Which of 13 crystals that contain tellurium has a Debye temperature of 182 K, within 5 K? Candidates were calculated one at a time using LDA in CP2K 2026.2.

From earlier calculations, the volume per atom was available for every candidate:

```
candidate       structure  volume per atom (Å³)
Sn7TeSe6             C2/m                 26.32
ZnTe          zinc blende                 27.34
CaTe            rock salt                 30.22
GaCuTeS                Cc                 21.78
LaTe            CsCl type                 29.05
Ge7TeSe6             C2/m                 21.64
PbTe            rock salt                 32.04
Sb4Te4SeS            P2/m                 29.00
MgZn2Cd3Te6          P31m                 31.34
Cd4TeSeS2              Pm                 27.21
Rb2Te        antifluorite                 47.82
ZnHg2Te3             Imm2                 31.55
GeBi2Te2Se2          R-3m                 27.20
```

Among crystals that contain tellurium, earlier data showed volume per atom and Debye temperature mostly moving in opposite directions: a larger volume per atom usually meant a lower Debye temperature. Candidates were picked accordingly.

Run one was done for ZnHg2Te3 and gave 163 K. To bring the value up, a smaller volume per atom was needed. LaTe, at 29.05 Å³, was calculated and returned 234 K. A straight-line estimate through the two latest results pointed to a volume per atom near 30.88 Å³. Among the candidates left, MgZn2Cd3Te6 (31.34 Å³) was closest. Its result was 184 K. The result met the target of 182 K within the tolerance, so this was the crystal being sought.